### Searching crystals that contain gallium for a chosen effective electron mass

Which of 10 crystals that contain gallium has an effective electron mass of 0.335 mₑ, within 0.020 mₑ? We answer this by calculating the effective electron mass with LDA in SIESTA 5.4.2, one candidate after the other. The crystal structures were relaxed beforehand with r2SCAN, a different method from the one used for these values.

We start from the minimum direct gap of the candidates, taken from earlier calculations and collected in the table below.

```
candidate,structure,minimum direct gap (eV)
Ga5InN6,P3m1,0.8
ScAlGa2N4,Pm,2.9
Al3Ga2As5,R3m,1.0
AlGa2InO6,Cm,2.0
Ga2O3,C2/m,2.1
GaInH6N2F6,Cm,4.7
Ga4Cl7,R-3m,3.0
Ga6As5P,P3m1,0.5
NaGaHg2Se3S,Cm,0.4
GaAlN2,Cm,3.1
```

In earlier results for crystals that contain gallium, the effective electron mass has mostly been larger where the minimum direct gap is larger, so the minimum direct gap serves as a guide for picking candidates.

Our first calculation, for Ga5InN6, gives an effective electron mass of 0.126 mₑ. That is too low, so the next candidate has a larger minimum direct gap: Ga2O3, with 2.1 eV. It gives 0.230 mₑ. From a straight line through the last two points, the target should lie near a minimum direct gap of 3.4 eV. Among the remaining candidates, GaAlN2 (3.1 eV) is closest, and it yields 0.249 mₑ. Since the value is too low, we pick GaInH6N2F6, whose minimum direct gap is larger at 4.7 eV. The calculation gives 0.564 mₑ. After four runs, the workflow stops without finding a suitable crystal. The earlier results and the search rule point to a minimum direct gap between 3.1 eV and 4.7 eV. No candidate left to try lies in that interval, and the nearest value we obtained was 0.249 mₑ, for GaAlN2.